## Finding the strain along [001] under uniaxial stress that gives SrTi2PbO6 (I4mm) a chosen mean nearest-neighbour distance

The aim is to set the strain along [001] under uniaxial stress so that SrTi2PbO6 (I4mm) reaches a mean nearest-neighbour distance of 2.0438 Å, to within 0.0010 Å. Calculations with PBEsol in VASP are used for this. Calculations can be run at -2.25, -1.5, -0.75 and 0 %, and at no other setting.

The first run is at 0 %. It gives 2.0381 Å. Starting at an extreme setting gave a value that was too low. Only one direction is now open. The next run uses -0.75 % and returns 2.0433 Å. This meets the target of 2.0438 Å. We stop here.